## Reaching a chosen density in ScAl3O6 (P-3m1) by adjusting the biaxial strain in the (0001) plane

Using VASP at the PBEsol level, we search for the biaxial strain in the (0001) plane that brings the density of ScAl3O6 (P-3m1) to 3.88 g/cm³ within 0.01 g/cm³. Within this study, simulations are restricted to -3, -2, -1 and 0 %.

The first run, at 0 %, gives 3.79 g/cm³. Physical reasoning sets the next step: stretching a crystal usually lowers its density. As the value is too low, the search continues at −1 % and obtains 3.83 g/cm³. A straight line through the last two runs reaches the target near −2.2 %. The nearest available setting, −2 %, gives 3.88 g/cm³. Agreement with the target of 3.88 g/cm³ is within the tolerance, which concludes the search after three runs.